The aim is to find, among 13 crystals that contain platinum, one with a mean nearest-neighbour distance of 2.5956 Å, to within 0.0300 Å. Candidates are calculated one after another with PBEsol, using VASP 6.6.1.

The mean atomic mass of each candidate is already known and is listed below.

```
candidate             mean atomic mass (u)
Mn2Ni9Pt (P4/mmm)                       69
FeCo3Ni3Pt (C2/m)                       75
Nb2Co2NiPtSi4 (C222)                    67
PtSn2 (Pnnm)                           144
SrPtSn3 (I4mm)                         128
Pt3Ru7 (Amm2)                          129
FeCuPt2F12 (P-1)                        46
MnCo2Ni4PtB8 (Cm)                       43
Al9Pt2 (P2_1/c)                         58
NbPt2Te2Se4 (C2/m)                     117
PtAs2O6 (P-31m)                         49
MnAl2FePt4 (R-3m)                      118
Pt2MoSi3 (Pmc2_1)                       95
```

Among crystals that contain platinum, a higher mean atomic mass has mostly gone with a larger mean nearest-neighbour distance in earlier results. The search uses this to pick candidates.

The first candidate is Pt3Ru7, with a mean nearest-neighbour distance of 2.6545 Å. Since the value lies above the target, we take MnAl2FePt4, whose mean atomic mass is lower at 118 u. Its result is 2.6208 Å. Since this lies within the tolerance, the search ends with this crystal.